**Density of ZrHf (WC type) and the biaxial strain in the (0001) plane required for a given value**

Which biaxial strain in the (0001) plane gives ZrHf (WC type) a density of 9.84 g/cm³, to a tolerance of 0.02 g/cm³? Runs with rSCAN in VASP settle the question. Calculations are available at the following settings only: 0, +1, +2 and +3 %.

Starting at +1 %, one obtains 9.70 g/cm³.

Given that stretching a crystal usually lowers its density, a value that is too low points towards 0 %. The run at that setting gives 9.83 g/cm³. The result meets the target within the tolerance, and the search stops here, after two runs.